### Finding the pressure that gives Ga2InBN4 (P3m1) a target band gap

The aim was a band gap of 1.363 eV for Ga2InBN4 (P3m1), to within 0.007 eV, by adjusting the pressure. The calculations used r2SCAN in VASP 6.6.1. Please keep in mind that only 0, 4, 8 and 12 GPa can be computed. Intermediate settings are not accessible.

At 0 GPa, the calculation gives 1.260 eV. With the first run at the end of the available range giving a value that is too low, all remaining settings lie on one side of it. Of these, 4 GPa is tried next and gives 1.315 eV. Drawing a straight line through the two most recent points puts the target near 7.5 GPa, so the next run is at 8 GPa, the closest setting available, and it yields 1.364 eV. The result is within the tolerance, which ends the search after three runs.